Screening crystals that contain potassium for a target minimum direct gap

Among 15 crystals that contain potassium, we look for one with a minimum direct gap of 1.320 eV, within 0.200 eV. The minimum direct gap is calculated with WC in SIESTA for one candidate after another. Earlier calculations give the following values of formation energy for the candidates.

| candidate | structure | formation energy (eV/atom) |
|---|---|---|
| K2PtCl6 | Fm-3m | -1.412 |
| KSnI3 | cubic perovskite | -1.080 |
| KAuS | Cmcm | -0.739 |
| KLaHf2O6 | Amm2 | -3.470 |
| K2TaNbO6 | Fm-3m | -2.788 |
| KLaTi2O6 | Amm2 | -3.289 |
| KYHf2S6 | Amm2 | -1.653 |
| K3BrCl2 | Immm | -2.073 |
| KInS2 | I4/mcm | -1.015 |
| KCu3O2 | R-3m | -0.573 |
| KLaZr2O6 | Amm2 | -3.384 |
| K4ZnSb2 | C222_1 | -0.438 |
| K4ZnAs2 | C222_1 | -0.467 |
| K4LiF5 | R-3m | -2.813 |
| K2BrCl | R-3m | -2.083 |

We let earlier results for crystals that contain potassium guide the choice. In those, a higher formation energy mostly came with a smaller minimum direct gap.

The search opens with K2BrCl. Its minimum direct gap is 4.706 eV. Since we are above the target, we choose a crystal with a higher formation energy. K4ZnSb2, at -0.438 eV/atom, gives 0.985 eV. By a straight-line estimate, we want a formation energy of about -0.586 eV/atom. The remaining candidate closest to this is KCu3O2, at -0.573 eV/atom, and it gives 1.481 eV. The search is finished, since this crystal comes close enough to 1.320 eV. It took three runs.